Here the biaxial strain in the (001) plane is varied until the in-plane stress of EuPdPtAs2 (P4/nmm) lies within 0.20 GPa of 1.01 GPa. Every run uses SevenNet-0 and the program SevenNet. The calculations can be carried out only at the following settings: -3, -1.5, +1.5 and +3 %.

At -1.5 % the calculation gives -1.02 GPa. As the current value is too low and more stretching needs more tensile stress, the search moves to +1.5 %. This gives 0.94 GPa. That result is close enough to the target of 1.01 GPa, and the search ends after two runs.